**Screening of crystals that contain nitrogen for a given band gap**

Among 14 crystals that contain nitrogen, one with a band gap of 0.914 eV (tolerance 0.100 eV) is sought. Candidates are calculated one by one using r2SCAN+rVV10 in VASP 6.6.1. All structures were first relaxed with rev-vdW-DF2 and then used as input.

The mean atomic mass is already known for all candidates and is listed as follows.

```
candidate           mean atomic mass (u)
MnPb2N2 (I4/mmm)                    99.5
Ga2InN3 (P6_3/mcm)                  49.4
ZnSiN2 (P-6m2)                      30.4
BN (P6_3/mmc)                       12.4
Al2PN (P-6m2)                       24.7
B2SbN3 (P-3m1)                      30.9
Al2BN3 (Amm2)                       17.8
CuBiHN (R3m)                        71.9
Al3B5N8 (Pm)                        15.4
InAlN2 (Pmma)                       42.5
AlBAsN (P3m1)                       31.7
InBSbN (P3m1)                       65.3
BSbN2 (Amm2)                        40.1
GaB5Sb3N3 (P-6m2)                   44.3
```

Earlier results for crystals that contain nitrogen show that those with a higher mean atomic mass mostly have a smaller band gap. This guides the choice of candidates.

The first candidate is CuBiHN. Its band gap comes out as 0.272 eV. The value falls short of the target. Next is InBSbN, which has a lower mean atomic mass (65.3 u). Result: 0.000 eV. Against the rule of thumb, the result for InBSbN increased the distance to the target. Mean atomic mass does not account for everything, so further candidates are calculated. Since the result is below target, Ga2InN3 is chosen for its lower mean atomic mass of 49.4 u. It gives 1.000 eV. The search ends here with this crystal. Total: three runs.